### Finding the strain along [100] under uniaxial stress that gives TaNb3P4 (C2) a chosen mean nearest-neighbour distance

What strain along [100] under uniaxial stress gives TaNb3P4 (C2) a mean nearest-neighbour distance of 2.505 Å, within 0.001 Å? PBEsol calculations in VASP provide the answer. Calculations are available only at -2, -1, 0, +1 and +2 %.

At 0 %, the first run gives 2.514 Å. -2 % comes next and gives 2.488 Å. It was chosen because the value so far is too high and stretching a crystal usually moves its atoms apart.

By a straight line through the last two points the target lies at about -0.7 %. The run at -1 %, nearest to it, gives 2.505 Å. This is within the tolerance, so the search ends after three runs.